### Looking for a target maximum zone-centre phonon frequency without LO shift among crystals that contain oxygen

Which of these 12 crystals that contain oxygen reaches a maximum zone-centre phonon frequency without LO shift of 966.9 cm⁻¹ (within 10.0 cm⁻¹)? We check one candidate after another with PW91 calculations in SIESTA 5.4.2.

Here is the mean nearest-neighbour distance of each candidate, taken from earlier calculations.

| candidate | structure | mean nearest-neighbour distance (Å) |
|---|---|---|
| LaLuO3 | R-3c | 2.2407 |
| Ba2ZrSnO6 | Fm-3m | 2.2772 |
| Ba2LaTi3O8 | P4/mmm | 2.1499 |
| ScInO3 | R3c | 2.0939 |
| WO3 | P6/mmm | 1.9157 |
| ZrHfO4 | Cmmm | 2.1022 |
| Y2O3 | P-3m1 | 2.2826 |
| MgSiO3 | R-3 | 1.8355 |
| LiRhO2 | R-3m | 2.1116 |
| NbRuO4 | Cmmm | 2.0164 |
| AlInO3 | R-3c | 1.9676 |
| La4Se3S2O2 | Amm2 | 2.5980 |

In earlier results for crystals that contain oxygen, the crystals with a lower maximum zone-centre phonon frequency without LO shift were mostly the ones with a larger mean nearest-neighbour distance, so we use the mean nearest-neighbour distance to guide the search.

1. Starting with ZrHfO4, we get 764.6 cm⁻¹.
2. The result is below the target, so we move to a smaller mean nearest-neighbour distance and try WO3, at 1.9157 Å. It gives 964.3 cm⁻¹.

The result falls inside the tolerance, so this crystal is the one we were after.